Screening crystals of space group P3m1 by density

Of 10 crystals of space group P3m1, we looked for one with a density of 4.6 g/cm³ to within 0.2 g/cm³, calculating the density with r2SCAN in VASP 6.6.1 for one candidate at a time.

Below is the mean atomic mass of each candidate, which was known before the search.

| candidate | mean atomic mass (u) |
|---|---|
| TaSi4C5 | 35.3 |
| Mg4SiSnO8 | 26.6 |
| In6As5N | 89.8 |
| Zn3Hg3Te5O | 121.0 |
| Al4SbAs2P | 51.3 |
| MgPb2Se2S | 104.8 |
| Ta2Mo4CN5 | 69.0 |
| Mg6TeSe3S2 | 47.9 |
| CsLiSO | 47.0 |
| YAlO3 | 32.8 |

We relied on a trend seen earlier for crystals of space group P3m1, where those with a higher mean atomic mass mostly also had a higher density.

First, Ta2Mo4CN5 was calculated and gave 11.0 g/cm³.

The result was above the target, so Mg4SiSnO8 came next, at a lower mean atomic mass of 26.6 u. It gave 3.9 g/cm³.

A linear estimate from the last two results gave a mean atomic mass of about 30.8 u. The closest remaining candidate was YAlO3 (32.8 u), which gave 4.5 g/cm³.

This was the crystal being looked for, and the search ended there.